# Searching crystals of two elements for a chosen density

Here we have 13 crystals of two elements. We want one whose density is 7.713 g/cm³, give or take 0.400 g/cm³. The runs use PBE in Quantum ESPRESSO, one candidate at a time. For each candidate we already know the mean atomic mass:

| candidate | structure | mean atomic mass (u) |
|---|---|---|
| Ta3Ga | Cmmm | 153 |
| WAs2 | P6_3/mmc | 111 |
| AlCu5 | P2/m | 57 |
| CoGe | CsCl type | 66 |
| RuSi | zinc blende | 65 |
| VSe | NiAs type | 65 |
| ZnO | Pm-3n | 41 |
| MgAu3 | Cmmm | 154 |
| CO2 | P3_221 | 15 |
| ScAs | rock salt | 60 |
| NiAg7 | Cmmm | 102 |
| NbAs | WC type | 84 |
| AlPb3 | Cu3Au type | 162 |

Among crystals of two elements, a higher mean atomic mass mostly goes with a higher density. Earlier results show this. It guides our choice.

The search begins with WAs2, which gives 9.396 g/cm³. The value is above the target. Next comes NbAs, whose mean atomic mass is lower at 84 u. The result is 7.845 g/cm³. With this crystal the search is complete.